We want to find the pressure at which Li3Ag3AsP (P3m1) has a density of 6.174 g/cm³, allowing a tolerance of 0.070 g/cm³. The calculations use PBEsol in the unnamed code. Only the settings 0, 5, 10 and 20 GPa were available for the runs.

The initial setting is 10 GPa, and it gives 6.527 g/cm³. Because pressure raises the density, a result that is too high tells us which side of the range to try next. We therefore choose 0 GPa and obtain 5.740 g/cm³.

From a straight line through the latest two values, the target falls at roughly 5.5 GPa. Running the nearest setting, 5 GPa, gives 6.169 g/cm³. Since this matches the target of 6.174 g/cm³ within the tolerance, no further runs are needed.